### Searching germanium-doped crystals for a chosen maximum gap near the Fermi level

We look for a crystal among 12 germanium-doped crystals whose maximum gap near the Fermi level is 1.572 eV, within 0.100 eV. The maximum gap near the Fermi level is calculated with r2SCAN, using VASP, for one candidate after the other. The distance to the site's neighbours of each candidate is known from earlier calculations and is listed below.

```
candidate	crystal structure	defect	mean distance to neighbours (Å)
Al5GaAs2P4	Cm	Ge-doped, cell of 36 atoms	2.4365
BPO4	I-4	Ge-doped, cell of 30 atoms	1.9039
Mg2Si	antifluorite	Ge-doped, cell of 24 atoms	2.7459
SiN2	Pa-3	Ge-doped, cell of 24 atoms	1.9699
Os2Si3	Pbcn	Ge-doped, cell of 40 atoms	2.6648
AlGaB4N6	Pm	Ge-doped, cell of 24 atoms	1.8658
SiC	wurtzite	Ge-doped, cell of 36 atoms	2.1765
AlGa2SbP2	P3m1	Ge-doped, cell of 24 atoms	2.4175
CdSiP2	I-42d	Ge-doped, cell of 32 atoms	2.3272
ZnSnO3	R3c	Ge-doped, cell of 40 atoms	1.9440
Al2Ga4As3P3	P3m1	Ge-doped, cell of 36 atoms	2.4359
KGa3	F222	Ge-doped, cell of 24 atoms	2.7110
```

Earlier results for germanium-doped crystals show that those with a larger distance to the site's neighbours mostly have a smaller maximum gap near the Fermi level. We use this to guide the choice of the next candidate.

The search starts with Ge-doped SiN2, which gives 4.896 eV.

Since the result is above the target, we look for a larger distance to the site's neighbours. Ge-doped Mg2Si, at 2.7459 Å, gives 0.374 eV.

Drawing a straight line through the previous two points, the target should be near a distance to the site's neighbours of 2.5403 Å. The nearest remaining candidate is Ge-doped Al5GaAs2P4, at 2.4365 Å, which gives 1.556 eV.

This crystal is the one we were looking for, so the search ends after three runs.